Setting the minimum direct gap of Sr2H2BrCl (P4mm) by pressure

At which pressure does the minimum direct gap of Sr2H2BrCl (P4mm) come to 5.6 eV, within 0.1 eV? Calculations with G0W0@LDA in ABINIT answer this. The crystal structures were relaxed beforehand with a different method, PBEsol. Runs are available only at the following settings: 0, 4, 8, 12 and 16 GPa.

The search starts at 0 GPa, which gives 6.0 eV. The first run used an end setting of the range and the result was too high. Only settings on one side remain. The next run uses 4 GPa, which gives 5.6 eV. This satisfies the tolerance, so no further runs are needed. Total: two runs.